# Crystals that contain zinc screened for a target refractive index

Calculations with PBEsol in VASP are used to identify which of 16 crystals that contain zinc has a refractive index of 2.73, to within 0.03. They are done one candidate at a time. Earlier calculations give the minimum direct gap for each candidate, as shown below.

| candidate | structure | minimum direct gap (eV) |
|---|---|---|
| Zn3CdF8 | C2/m | 2.977 |
| ScZn2Al3O8 | R-3m | 3.570 |
| CaZn2O3 | I-4m2 | 1.475 |
| NaLiZnS2 | I-4m2 | 2.083 |
| Mg3ZnO4 | Cmmm | 3.342 |
| Zn4SeS3 | P3m1 | 1.556 |
| Na2ZnSe2 | Ibam | 1.833 |
| MgZnO2 | I4_1/amd | 3.085 |
| Mg3ZnO4 | Pmmm | 3.420 |
| ZnAlAsSe | R3m | 1.327 |
| Zn4SiGeO8 | P3m1 | 1.878 |
| MgZn3Cd2S6 | P31m | 1.743 |
| ZnGeO3 | R3c | 1.661 |
| ZnBeTeSe | Pmm2 | 1.406 |
| Zn2Al3GaO8 | R-3m | 3.551 |
| MgZn2Se3 | P3m1 | 1.433 |

Earlier results for crystals that contain zinc show that those with a larger minimum direct gap mostly have a lower refractive index. This guides the choice of the next candidate. The search opens with ZnAlAsSe. Its refractive index is 2.91. The value is above the target, which points to a larger minimum direct gap. Accordingly, MgZn3Cd2S6 (minimum direct gap 1.743 eV) is calculated and gives 2.40. According to a straight line through the last two points, the target lies at a minimum direct gap of about 1.474 eV. The remaining candidate closest to this is CaZn2O3 (1.475 eV), giving 2.08. The result for CaZn2O3 moved away from the target, against the rule of thumb, so the minimum direct gap is not all that counts. The search continues. Since the value lies below the target, ZnBeTeSe follows, with its smaller minimum direct gap of 1.406 eV. It yields 2.75. With this value the target of 2.73 is met within the tolerance, and this crystal is taken as the one sought.